Calculations with PBE+D3(BJ) in the unnamed code were used to determine the pressure for which ZrCdBr2O2 (P4mm) reaches a mean nearest-neighbour distance of 2.4215 Å, within 0.0010 Å. The available runs are restricted to 0, 1, 2 and 4 GPa, and intermediate settings were not computed.

Starting at 1 GPa, we obtain 2.4288 Å. It is known that pressure usually brings the atoms closer together. As the value so far is too high, the search turned to 4 GPa, where the result was 2.4097 Å.

A linear estimate from the last two runs points to about 2.1 GPa. We used 2 GPa, as near to this as possible, and found 2.4219 Å. That is close enough to the target, 2.4215 Å, and the search stops here after three runs.